This search concerns MgCu2 (cubic Laves) and its maximum zone-centre phonon frequency without LO shift. The target is 380.4 cm⁻¹, with a tolerance of 4.0 cm⁻¹. The setting to vary is the pressure, and the runs use SevenNet-l3i5 in SevenNet. Calculations are available only at 0, 5, 10, 15 and 20 GPa.

The search starts at 0 GPa. The result is 316.6 cm⁻¹. The first run was made at a setting at one end of the range, and its value was too low, so only settings on one side remain. The next run therefore uses 5 GPa, which gives 346.1 cm⁻¹. The last two runs define a straight line. That line meets the target at about 10.8 GPa. The next run is at the nearest available setting, 10 GPa, and gives 370.6 cm⁻¹. The value moved toward the target without reaching it. The search continues in the same direction at 15 GPa. It yields 392.9 cm⁻¹. The search ends without a match. The target 380.4 cm⁻¹ falls between the results of the neighbouring settings 10 GPa and 15 GPa. Neither lies within the tolerance. The best of the two is 10 GPa, at 370.6 cm⁻¹. Interpolating linearly, the target would be reached near 12.2 GPa.